The density of IrO2 (Pa-3) depends on the biaxial strain in the (111) plane. The aim is a value of 12.80 g/cm³, within 0.02 g/cm³. The runs use PBEsol in the unnamed code. Calculations are available only at -1, 0, +1 and +2 %.

The first run is at +2 %. It gives 12.64 g/cm³. A result that is too low calls for a change of setting. The change is chosen because stretching a crystal usually lowers its density. 0 % is taken next. It yields 12.95 g/cm³. By a straight line through the last two results, the target lies at about +1.0 %. Of the available settings, +1 % is nearest. It yields 12.79 g/cm³. The target of 12.80 g/cm³ is reached within the tolerance. The search ends after three runs.